To identify which of 14 crystals that contain lead had a minimum direct gap of 2.863 eV within 0.090 eV, the candidates were calculated individually with TPSS in VASP. The calculations used structures that had previously been relaxed with PBEsol.

The table below gives the known mean atomic mass of each candidate.

```
candidate	mean atomic mass (u)
PbSO3 (P2_1/m)	57.45
Li8PbO6 (R-3)	23.91
PbBiClO2 (Cmcm)	96.73
ScPb2SbO6 (Fm-3m)	67.71
PbZrO3 (P4mm)	69.28
BePbSeS (P3m1)	81.81
TaAlPb2O6 (P4/mmm)	71.83
Zr2Pb3O7 (I4/mmm)	76.34
Pb4Te3Se (R3m)	161.32
Li2Ta2PbO7 (I4/mmm)	57.91
MgPbSeS (P3m1)	85.63
PbTe (rock salt)	167.40
Ba2TiPbO6 (Amm2)	62.57
ZrPbSeO2 (P4/mmm)	81.88
```

In earlier results for crystals that contain lead, crystals whose mean atomic mass was higher mostly had a smaller minimum direct gap. Candidates were chosen with this in mind. The first calculation, for MgPbSeS, yielded 1.909 eV. Being too low, the result led to the choice of PbSO3, a crystal with a lower mean atomic mass of 57.45 u, which yielded 3.494 eV. A straight line through the last two results put the target at a mean atomic mass of about 68.67 u. Of the candidates left, PbZrO3 came nearest, at 69.28 u, and it gave 2.682 eV. A linear estimate based on the last two results gave a mean atomic mass of about 66.64 u. The candidate ScPb2SbO6, with 67.71 u, was closest and resulted in 2.767 eV. The value lay below the target, so the search moved to a lower mean atomic mass. For Ba2TiPbO6, with 62.57 u, the calculation gave 1.389 eV. The result for Ba2TiPbO6 moved away from the target, contrary to the rule of thumb, which showed that the mean atomic mass was not the only factor. To raise the result, a candidate with a lower mean atomic mass was selected, namely Li2Ta2PbO7 (57.91 u). It gave 2.925 eV. The crystal was therefore the one sought, and the search concluded.